Finding the strain along [001] under uniaxial stress that gives Ni3Ag3Sn2 (Pmm2) a chosen volume per atom

At what strain along [001] under uniaxial stress does the volume per atom of Ni3Ag3Sn2 (Pmm2) come to 16.07 Å³, within 0.01 Å³? I answered this with MACE-MPA-0 calculations in MACE 0.3.16. For this part of the report, the only settings that could be modelled were -1.6, -0.8, 0, +0.8 and +1.6 %.

The first run, at 0 %, gives 16.11 Å³.

It is known that stretching a crystal usually gives it more volume. As the result up to this point was too high, this pointed towards −0.8 %, which gave 16.07 Å³.

This is within the tolerance, so the search ended here.